Here is how I searched 12 crystals of space group C2/m that contain carbon for a formation energy of -0.9978 eV/atom, to within 0.0500 eV/atom. Each candidate was calculated separately with PET-OMat-S in UPET.

For each candidate, the mean nearest-neighbour distance is known from calculations done before:

| candidate | mean nearest-neighbour distance (Å) |
|---|---|
| Zr6C5N | 2.344 |
| Al8Ge3C3 | 2.118 |
| ZrHf2C3 | 2.325 |
| Hf4CN3 | 2.267 |
| Zr2Hf3C5 | 2.327 |
| Zr4CN3 | 2.301 |
| Ta4NbCrC4 | 2.155 |
| Zr2NbWC4 | 2.248 |
| ZrTa4C5 | 2.237 |
| Hf2TaNb2C5 | 2.259 |
| Hf2VC3 | 2.191 |
| Ti2Ta3C5 | 2.194 |

I chose with one rule in mind: for crystals of space group C2/m that contain carbon, earlier results show the mean nearest-neighbour distance and the formation energy mostly move in opposite directions, so a larger mean nearest-neighbour distance points to a lower formation energy.

1. I started with Zr2NbWC4, whose formation energy came out at -0.6107 eV/atom.
2. That was too high. I tried ZrHf2C3 next, with a mean nearest-neighbour distance of 2.325 Å, which is larger, and found -0.9739 eV/atom.

So this one fits, and I did not need to look further.